Our target is a band gap of 1.480 eV, with a tolerance of 0.100 eV. The candidates are 9 crystals that contain gallium. We compute their band gaps one by one with HSEsol in VASP. The geometries used here come from an earlier relaxation with PBEsol. The mean atomic mass of each candidate is already known. It is listed below.

<table>
<tr><th>candidate</th><th>structure</th><th>mean atomic mass (u)</th></tr>
<tr><td>Ga2AsP</td><td>P3m1</td><td>61.34</td></tr>
<tr><td>Al3GaSb2As2</td><td>Pmm2</td><td>68.00</td></tr>
<tr><td>GaInP2</td><td>R3m</td><td>61.62</td></tr>
<tr><td>GaInSb2</td><td>P3m1</td><td>107.02</td></tr>
<tr><td>Ga2InAs3</td><td>P3m1</td><td>79.84</td></tr>
<tr><td>Lu2GaInO6</td><td>R3</td><td>63.05</td></tr>
<tr><td>LuGaO3</td><td>R3c</td><td>58.54</td></tr>
<tr><td>GaIn2As3</td><td>Cc</td><td>87.35</td></tr>
<tr><td>ScGaN2</td><td>P3m1</td><td>35.67</td></tr>
</table>

We can use a trend found in earlier results for crystals that contain gallium. In these crystals, the band gap is mostly smaller where the mean atomic mass is higher. That guides our choice.

A first calculation for ScGaN2 yields a band gap of 3.431 eV.

This is too high. So we choose a crystal with a higher mean atomic mass: Ga2AsP, with 61.34 u. It gives 1.526 eV.

That is close enough to 1.480 eV. This crystal is our answer.